Choice of a crystal among crystals of space group P6_3/mmc by degree of spin polarisation near the Fermi level

A degree of spin polarisation near the Fermi level of 51.6 %, within 2.0 %, is the target for a search among 9 crystals of space group P6_3/mmc. The calculations use LDA in FLEUR, one candidate after another. The crystal structures were relaxed with PBE beforehand.

The mean atomic mass of the candidates, known in advance, is listed below.

```
candidate  mean atomic mass (u)
Fe3Sn                      71.6
CsCoCl3                    59.6
TiCuBi                    106.8
MnGaPt                    106.6
MnPtGe                    107.5
Co                         58.9
FeSi                       42.0
Mn3Sn                      70.9
MnInPt                    121.6
```

Among crystals of space group P6_3/mmc, a higher mean atomic mass has mostly gone with a lower degree of spin polarisation near the Fermi level in earlier results, and the search uses this as a guide.

1. The first candidate is MnInPt, with a degree of spin polarisation near the Fermi level of 37.6 %.
2. Since the value lies below the target, MnPtGe is chosen next for its lower mean atomic mass of 107.5 u. It yields 23.2 %.
3. The result for MnPtGe moved away from the target, against the rule of thumb, so the mean atomic mass is not all that counts. To raise the result, a crystal with a lower mean atomic mass is taken: Fe3Sn (71.6 u). Its result is 11.2 %.
4. For Fe3Sn, the result moved the wrong way. The mean atomic mass is therefore not the only guide. To raise the result, a crystal with a lower mean atomic mass is taken: FeSi (42.0 u). Its result is 50.2 %.

This crystal meets the target of 51.6 % within the tolerance and is the one that was looked for.